Finding the biaxial strain in the (001) plane at which Al7Ni (I4/mmm) reaches a target volume per atom

At which biaxial strain in the (001) plane does the volume per atom of Al7Ni (I4/mmm) come to 15.32 Å³, within 0.03 Å³? This is determined with MEAM in LAMMPS. Computations were restricted to 0, +1.2, +2.4 and +3.6 %.

At +2.4 %, the first run yields 15.49 Å³. As stretching a crystal usually gives it more volume and the result so far is too high, the search moves to +1.2 %, giving 15.32 Å³. The target of 15.32 Å³ is thus met within tolerance, after two runs.